**Searching crystals that contain cadmium for a chosen band gap**

There are 9 crystals that contain cadmium to choose from, and the one wanted has a band gap of 1.16 eV, to within 0.20 eV. Its band gap is found by calculations with HSE06 in VASP 6.6.1, done for one candidate after another. For the relaxation of the crystal structures, PBE was used, a different method from the one behind these values. Before the search starts, the mean atomic mass of each candidate is known. The values are given below.

| candidate | structure | mean atomic mass (u) |
|---|---|---|
| RbCdF3 | cubic perovskite | 51 |
| ZnCd3TeSe3 | R3m | 96 |
| CdF2 | rutile | 50 |
| Cd2SiO4 | Pbam | 45 |
| Mg2ZnCdO4 | R3m | 36 |
| MgCd5O6 | Cm | 57 |
| MgCd5As4 | P-42m | 89 |
| HfZnCdGeO6 | R3 | 52 |
| Cd2Sn2TeSeS2 | Pmm2 | 92 |

Among crystals that contain cadmium, the band gap has mostly been found to decrease as the mean atomic mass becomes higher in earlier results, so this helped decide which candidate to try next.

1. The first calculation is for Cd2SiO4 and gives 2.48 eV.
2. The value is too high. The next choice is therefore MgCd5O6, which has a higher mean atomic mass of 57 u, and its result is 1.47 eV.
3. The result lies above the target, so MgCd5As4 is tried next, as its mean atomic mass is higher (89 u). It gives 0.00 eV.

Taking the results so far together with the rule that guided the search, the crystal we were looking for should have a mean atomic mass between 57 u and 89 u. None of the remaining candidates falls in that range, so the search ends here without a match. The closest result was that of MgCd5O6, at 1.47 eV.